## A search by elastic constant C11 among crystals that contain aluminium

Search among 9 crystals that contain aluminium for an elastic constant C11 of 77 GPa, within 10 GPa. Each elastic constant C11 is calculated separately, with PET-OMAD-S in UPET.

Below is the formation energy for each candidate, taken from earlier calculations.

| candidate | structure | formation energy (eV/atom) |
|---|---|---|
| Sc4AlN5 | R-3m | −1.92 |
| AlIn2Bi2P | I-4m2 | 0.03 |
| ZrHfAl4C5 | R3m | −0.41 |
| Al6Cu2Ru | I4/mmm | −0.20 |
| TiAl3 | I4/mmm | −0.41 |
| AlIn4Sb3As2 | R3m | −0.12 |
| AlGa2In3As6 | P31m | −0.25 |
| AlGa2SbP2 | I-4m2 | −0.31 |
| TiNbAlC | P-6m2 | −0.69 |

The choice rests on earlier results for crystals that contain aluminium. In these, the elastic constant C11 mostly falls as the formation energy rises.

1. First candidate: ZrHfAl4C5, giving 365 GPa.
2. The last result is too high. So a crystal with a higher formation energy is next: AlIn4Sb3As2, with −0.12 eV/atom. It gives 80 GPa.

The result is within the tolerance. The search ends with this crystal.